For BaFeO3 (cubic perovskite), the share of Ba replaced by Sr is varied until the mean nearest-neighbour distance comes to 2.0881 Å within 0.0030 Å, with each run calculated by r2SCAN in the unnamed plane-wave code. Runs are possible only at the following settings: 0, 33.3, 66.7 and 100 %.

A first run at 100 % comes out at 2.0727 Å.

Too low at the extreme setting means the remaining settings are all on one side. The next run uses 33.3 % and returns 2.1104 Å.

Next, 66.7 % is chosen as the setting nearest to 73 %, where a straight line through the last two runs meets the target. It gives 2.0872 Å.

The search is complete after three runs, since the value meets the tolerance.